The question for ZnSe (wurtzite) is at which biaxial strain in the (0001) plane its density reaches 5.341 g/cm³, within 0.010 g/cm³. We answer it with PET-MAD-S 1.6 calculations in UPET. We can run the calculations at -2, -1, 0, +1 and +2 % and at no other settings.

At 0 %, the first result is 5.260 g/cm³.

So far the result is too low. We know that stretching a crystal usually lowers its density, so that points to −1 % as the next setting. It gives 5.335 g/cm³. The search ends here, since this is within the tolerance. Total: two runs.